The question addressed here is at which share of Co replaced by Ru the lattice parameter b of FeCo5 (Cm) reaches 2.4763 Å, within 0.0020 Å. It is answered by SevenNet-l3i5 calculations in SevenNet. The available runs are restricted to 0, 3.33, 5 and 10 %, and no intermediate settings can be computed.

The first run, at 10 %, gives 2.5364 Å.
The search began at an extreme of the available settings. The value obtained there was too high, which leaves only settings on one side. Of these, 5 % is taken next and gives 2.4821 Å.
The last step was in the correct direction but too small. A further step to 3.33 % yields 2.4762 Å.
The target, 2.4763 Å, is thus reached within the tolerance after three runs.
Interpolation between the runs places the setting for exactly 2.4763 Å at about 3.36 %.

A complete record of the runs described above, in the order in which they were made, is given in the following table.

| share replaced (%) | b (Å) |
|---|---|
| 10 | 2.5364 |
| 5 | 2.4821 |
| 3.33 | 2.4762 |